Calculations with PBEsol in ABINIT are used to determine the biaxial strain in the (100) plane at which ZrHfGe2O8 (P2) attains a density of 6.196 g/cm³, to within 0.005 g/cm³. At our disposal are runs at the settings -1, -0.5, 0, +0.5 and +1 % and at no others, and it is within this set that the answer has to be found.

The first run, at 0 %, gives 6.161 g/cm³.

It is known that stretching a crystal usually lowers its density. With the current value too low, this fixes the side on which the search must continue, and the run with -0.5 % returned 6.186 g/cm³.

Moving on in the same direction, as the last step did not go far enough, we reach -1 %, where the calculation gives 6.212 g/cm³.

The search ends without a setting that meets the tolerance. The neighbouring settings -1 % and -0.5 % give results on either side of 6.196 g/cm³, but neither lies close enough to it. The nearer of the two is -0.5 %, with 6.186 g/cm³, and a straight line between the two results reaches 6.196 g/cm³ at about -0.69 %.